**Matching a target formation energy within crystals of space group C2**

Target: a formation energy of -3.2607 eV/atom, within 0.1000 eV/atom, among 9 crystals of space group C2. Candidates are computed in turn with PBEsol in Quantum ESPRESSO.

The table lists the mean nearest-neighbour distance of each candidate, as known from earlier calculations.

| candidate | mean nearest-neighbour distance (Å) |
|---|---|
| Hf3Ti3Mo2N4 | 2.06 |
| TaNb3Bi4 | 2.85 |
| Zn4Hg2Te4SeS | 2.54 |
| LaScHf2O7 | 2.01 |
| Cd4P6ICl | 2.42 |
| BaTi2O5 | 1.95 |
| ZrSiGe2O8 | 1.71 |
| K2Hg3Sn2S8 | 2.49 |
| Ti2WMoSi4Ge4 | 2.54 |

The choice is guided by earlier results for crystals of space group C2: a larger mean nearest-neighbour distance has mostly come with a higher formation energy.

The search starts with TaNb3Bi4, which gives 0.3089 eV/atom.

To come down, the next choice is BaTi2O5, whose mean nearest-neighbour distance of 1.95 Å is smaller. It gives -3.2071 eV/atom.

This crystal is the one the search was looking for.